## Target shear modulus within crystals of three elements

Goal: find which of 11 crystals of three elements has a shear modulus of 32.04 GPa, within 4.00 GPa. The shear modulus is calculated for one candidate at a time with r2SCAN in the unnamed code. Each candidate and its mean nearest-neighbour distance, computed earlier:

| candidate | structure | mean nearest-neighbour distance (Å) |
|---|---|---|
| TaVW2 | P4/mmm | 2.7317 |
| CsPbCl3 | cubic perovskite | 3.0743 |
| AgSi2P3 | Cm | 2.2634 |
| ZrIrP2 | P4/nmm | 2.5556 |
| SiGeO4 | C222_1 | 1.6400 |
| WMoO6 | P4/mmm | 1.8954 |
| FeRuS4 | P2/m | 2.2481 |
| WMo2O9 | Cmmm | 1.8971 |
| WMoB | P3m1 | 2.1628 |
| Pb4Se3S | Pm-3m | 3.0669 |
| Sc2AlCo | P4/mmm | 2.7925 |

For crystals of three elements, earlier calculations found a lower shear modulus mostly where the mean nearest-neighbour distance is larger. The next candidate is picked on that basis.

FeRuS4 is calculated first and gives 123.01 GPa. The value lies above the target. A larger mean nearest-neighbour distance is called for, and CsPbCl3, at 3.0743 Å, gives 10.49 GPa. Linear estimate from the last two results: a mean nearest-neighbour distance of about 2.9161 Å. Next is Sc2AlCo (2.7925 Å), the closest left, with 48.85 GPa. The last two results give a linear estimate of about 2.9160 Å for the mean nearest-neighbour distance. Among the remaining crystals Pb4Se3S is closest, at 3.0669 Å. It gives 29.42 GPa. The search ends here, with this crystal as the answer.